Searching crystals of space group Cm for a target shear modulus

We look for a crystal with a shear modulus of 145.87 GPa, give or take 5.00 GPa, among 13 crystals of space group Cm. The shear modulus is computed for one candidate after another, with PET-OMat-S in UPET 0.3.1.

Below is the volume per atom of each candidate, as found in earlier calculations.

| candidate | volume per atom (Å³) |
|---|---|
| LuScC3N6 | 11.691 |
| Al6Sb3As2P | 26.282 |
| TaW5N6 | 10.469 |
| Hg6Te5S | 35.178 |
| Si6GeSn2C3 | 17.630 |
| CaCu2SnSe3S | 25.382 |
| CrNi10W | 11.240 |
| Al2Ga2PN3 | 13.336 |
| Al4InSb5 | 31.363 |
| Li4SiGeTe6 | 30.834 |
| ZrHfSi8C10 | 11.523 |
| TaW3Si7Ge | 14.137 |
| YSc4AlN6 | 11.594 |

In earlier results for crystals of space group Cm, the ones whose volume per atom is larger mostly have a shear modulus that is lower, so the volume per atom is a useful guide here.

The first candidate is CrNi10W, and its shear modulus comes out as 77.75 GPa. That is too low, so a crystal with a smaller volume per atom is next: TaW5N6, whose volume per atom is 10.469 Å³. It gives 147.57 GPa. With that, the crystal we were after is found, after two runs.